What strain along a shortest lattice vector under uniaxial stress gives Hf2Se3S (single layer) an ionisation energy of 5.606 eV, within 0.009 eV? PBE calculations in VASP provide the answer. Calculations are available only at -1.6, -0.8, 0, +0.8 and +1.6 %.

The first result, at 0 %, is 5.663 eV. The value is too high. With one run the direction is unknown, so a second is made at -0.8 %, giving 5.602 eV. The result is within the tolerance, and no further run is needed.